For K2S (antifluorite), we look for the pressure that brings the band gap to 2.693 eV, to within 0.030 eV, using PBE+D3 calculations in SIESTA 5.4.2. The available settings are limited to 0, 2, 4, 6 and 8 GPa.

Run one is at 0 GPa and comes out at 2.471 eV. Run one used an extreme setting, and its value was too low. That leaves settings on one side only, and 2 GPa comes next, giving 2.695 eV. Close enough to 2.693 eV, so no further runs are needed.